This search looks for the biaxial strain in the (100) plane that gives Mg6Zn2CN (P4/mmm) an in-plane stress of −2.052 GPa ± 0.200 GPa. The runs are made with PBE in the unnamed plane-wave code. Runs are possible only at -1.6, -0.8, +0.8 and +1.6 %.

At +0.8 %, the first calculation gives 0.971 GPa.

So far the value is too high. It is known that more stretching needs more tensile stress. This points to −1.6 % as the next setting. The result is −2.140 GPa.

This matches the target of −2.052 GPa within the tolerance. The search stops here.